## AgAsSe2 (R-3m): finding the pressure that gives a chosen density

Which pressure brings the density of AgAsSe2 (R-3m) to 6.49 g/cm³, within 0.01 g/cm³? Calculations with PBE, carried out in SIESTA 5.4.2, settle this. The available runs are limited to 0, 0.5, 1, 1.5 and 2 GPa.

We begin at 0 GPa. The result is 6.40 g/cm³.

The value so far is too low. It is known that pressure raises the density. The next setting is therefore 1 GPa, on the side this points to. It gives 6.49 g/cm³.

The tolerance is satisfied. The search therefore ends.